**Finding the pressure that gives Si (diamond) the wanted volume per atom**

At which pressure does Si (diamond) have a volume per atom of 20.30 Å³? We accept a deviation of 0.07 Å³. The calculations use PBE in VASP. Only the settings 0, 1.5, 3, 4.5 and 6 GPa can be used for the runs.

The search starts at 0 GPa, with a result of 20.44 Å³. So far the result is too high. We use a known fact here: pressure lowers the volume per atom. This points to 1.5 GPa, which gives 20.11 Å³. The search ends without a match. The results for 0 GPa and 1.5 GPa enclose 20.30 Å³, but both miss the tolerance. We report 0 GPa, which gives 20.44 Å³. A straight line between the two points gives roughly 0.6 GPa.